Screening crystals of two elements by band gap

A band gap of 1.5 eV, within 0.2 eV, is sought among 10 crystals of two elements. The band gap of each candidate is obtained separately from a PBE+U calculation in GPAW. The crystal structures used here had been relaxed beforehand with PBEsol.

What is known beforehand is the mean atomic mass of each candidate, as given below.

```
candidate  structure  mean atomic mass (u)
SnO        rock salt                  67.4
Zn3O4          Fd-3m                  37.2
NbO2        P4_2/mnm                  41.6
MgO        rock salt                  20.2
FeO        rock salt                  35.9
ZnF2          rutile                  34.5
FeF2          rutile                  31.3
Co2O3           Ia-3                  33.2
NiF2          rutile                  32.2
NiO             R-3m                  37.3
```

Earlier results for crystals of two elements show that those with a higher mean atomic mass mostly have a smaller band gap, and this guides the choice of candidates.

Starting with NbO2, the calculation gives 0.0 eV. Since the result lies below the target, the next candidate should have a lower mean atomic mass. The crystal Co2O3, with 33.2 u, gives 1.5 eV. The result lies within the allowed deviation from the target, and this crystal ends the search.